We want the pressure at which Ga4InP5 (R3m) has a lattice parameter a of 3.8897 Å, give or take 0.0010 Å, and find it with PBEsol in Quantum ESPRESSO 7.5. The set of possible runs is fixed: 0, 0.5, 1 and 1.5 GPa.

The search begins with a run at 0 GPa, giving 3.9055 Å. So far the result is too high, and we know that pressure usually shortens the lattice parameters. That points to 0.5 GPa as the next setting. It gives 3.8973 Å. A straight line through the last two runs reaches the target at about 0.96 GPa. The nearest available setting is 1 GPa, which gives 3.8893 Å. The result lies within the tolerance, which ends the search after three runs.

The table below lists every run described above, in the order they were carried out.

```json
[
  {"pressure (GPa)": 0, "a (Å)": 3.9055},
  {"pressure (GPa)": 0.5, "a (Å)": 3.8973},
  {"pressure (GPa)": 1, "a (Å)": 3.8893}
]
```